### Exercise: the strain along [001] under uniaxial stress that gives BaSrZrSnO6 (F-43m) a chosen band gap

Find the strain along [001] under uniaxial stress at which BaSrZrSnO6 (F-43m) has a band gap of 6.160 eV, within 0.020 eV. The runs use HSE06@PBE in GPAW. Structures: relaxed with PBEsol before the calculations reported here. The available settings are limited to -1.5, 0, +1.5 and +3 %.

A first run at −1.5 % yields 6.247 eV.

An end setting was used first and its value is too high. Only one side is left to search, and +1.5 % comes next, with 6.045 eV.

The last two runs, joined by a straight line, meet the target at about −0.2 %. At 0 %, the nearest setting, the result is 6.154 eV.

Close enough to 6.160 eV, within the tolerance. Done.

The runs are listed below in the order in which they were made.

```
strain (%)  band gap (eV)
−1.5                6.247
1.5                 6.045
0                   6.154
```